The goal here is to find the shear strain between [110] and [001] at which AlSb (zinc blende) has a minimum direct gap of 2.25 eV, within 0.01 eV. We answer this with DSH, using VASP 6.6.1. The crystal structures were relaxed beforehand with HSE06, a different method from the one used for these calculations. Calculations are available at 0, +0.75, +1.5 and +2.25 % and at no other settings.

The search begins with a run at 0 %, which gives 2.32 eV. The first run used a setting at one end of the range, and its value came out too high. Only settings on one side remain, so the next run uses +1.5 %. It gives 2.25 eV. This is within the tolerance, so the search ends after two runs.